The question here is what share of Mn replaced by Zn brings the maximum atomic spin moment of MnS (rock salt) to 3.246 μB, to within 0.070 μB. Calculations with LDA in the unnamed plane-wave code answer it. The settings we could run are 0, 25, 50 and 75 %. Nothing in between was computed.

At 25 % the result is 3.390 μB.
Above target. To see which way to go, the next run is at 50 %, with 3.510 μB.
Moving away from the target means turning back. At 0 % the result is 3.024 μB.
No setting hits the target. 0 % and 25 % are neighbours and their results bracket 3.246 μB, yet both fall outside the tolerance. Best of the two is 25 % at 3.390 μB. Interpolating linearly, the target would be reached near 15 %.